The aim is to find the biaxial strain in the (0001) plane at which TaNb4P5 (P-6m2) has a mean nearest-neighbour distance of 2.5565 Å within 0.0010 Å, using PBE calculations in VASP. Runs are available only at -2, -1, 0, +1 and +2 %.

The first run, at 0 %, gives 2.5440 Å.
The current value is too low, and stretching a crystal usually moves its atoms apart. This points to +2 % as the next setting. It gives 2.5566 Å.
This meets the target of 2.5565 Å within the allowed deviation. No further runs are needed.